## Finding the biaxial strain in the (100) plane that gives SiGeSn2 (C2/m) a set mean nearest-neighbour distance

This section looks at the mean nearest-neighbour distance of SiGeSn2 (C2/m). We look for the biaxial strain in the (100) plane where it equals 2.570 Å, within 0.002 Å. All runs use PBE in Quantum ESPRESSO 7.5. The runs are limited to 0, +1.5, +3 and +4.5 %.

We begin with a run at 0 %. It gives 2.555 Å. It is known that stretching a crystal usually moves its atoms apart. The current value is too low, so the next setting was +1.5 %. This run gave 2.569 Å. This result is within the tolerance. The search took two runs in total.